The biaxial strain in the (100) plane is sought at which Nb3Al7Ru2 (Fmmm) has a mean nearest-neighbour distance of 2.694 Å within 0.003 Å. Each run is an r2SCAN calculation in VASP. Runs can be performed at -1.5, -1, -0.5 and 0 % and at no other setting.

Starting at 0 % gives 2.728 Å. With the value too high and given that stretching a crystal usually moves its atoms apart, the next run uses −0.5 %. It gives 2.716 Å. A linear estimate from the last two runs puts the target near −1.42 %. The closest setting available is −1.5 %, which gives 2.689 Å. The results at −1.5 % and −0.5 % bracket the target. A run at −1 %, between them, gives 2.702 Å. Between the neighbouring settings −1.5 % and −1 %, the results pass the target 2.694 Å without either coming within the tolerance. Setting −1.5 % comes closest, with 2.689 Å. By linear interpolation the target would be reached at about −1.31 %.